### Search over pressure for a target lattice parameter c of TiO2 (I4_1/amd)

The question addressed was at what pressure the lattice parameter c of TiO2 (I4_1/amd) would be 9.433 Å, with a tolerance of 0.010 Å. It was answered by a series of PBE calculations in GPAW. The calculations were restricted to 0, 2.5, 5 and 7.5 GPa, and no other settings were available.

Starting at 0 GPa, the calculation gave a value of 9.714 Å. The current value was too high, and because pressure usually shortens the lattice parameters, the search turned to the side this implied. At 5 GPa the result was 9.527 Å.

A straight line through the last two results reached the target at about 7.5 GPa. The nearest available setting was 7.5 GPa, which gave 9.433 Å. This value satisfied the tolerance set for the target, and the search finished after three runs in total.